Search over biaxial strain in the (0001) plane for a target band gap of AlBiO3 (R3m)

To find the biaxial strain in the (0001) plane giving AlBiO3 (R3m) a band gap of 2.389 eV (tolerance 0.005 eV), a series of PBEsol calculations was run in Quantum ESPRESSO 7.5. Settings other than -2.4, -1.2, 0, +1.2 and +2.4 % cannot be run.

The first run, at -1.2 %, gives 2.439 eV. The result exceeds the target. A second run at 0 %, needed to establish the direction, yields 2.412 eV. A linear estimate from the last two points puts the target near +1.0 %. The run at +1.2 %, the closest available setting, gives 2.388 eV. This meets the target of 2.389 eV within the tolerance, and the search stops here.